The target was a mean nearest-neighbour distance of 2.004 Å, within 0.001 Å, for ZnSnO3 (R32), to be reached by choosing the pressure. The calculations were done with PBEsol in the unnamed plane-wave code. Only 0, 2.5, 5 and 7.5 GPa were available as settings for the runs.

The starting point was 5 GPa, where the value came out as 2.012 Å. The value so far was too high. Since pressure usually brings the atoms closer together, the next run used 7.5 GPa, which gave 2.004 Å. That value was close enough to 2.004 Å, and the search stopped there, having taken two runs.